At what pressure does BiPO4 (Cmcm) reach a minimum direct gap of 4.19 eV, within 0.01 eV? I addressed this with a series of PBEsol calculations in VASP 6.6.1. Calculations can be carried out only at the following settings: 0, 3, 6 and 12 GPa.

The initial calculation at 3 GPa resulted in 4.14 eV.
With the result below the target and no direction yet known, I tried 12 GPa next, which gave 4.24 eV.
A straight line through the last two runs reaches the target at about 7.5 GPa. The nearest available setting is 6 GPa, which gave 4.19 eV.
The result agrees with the target within the tolerance, and the search was complete after three runs.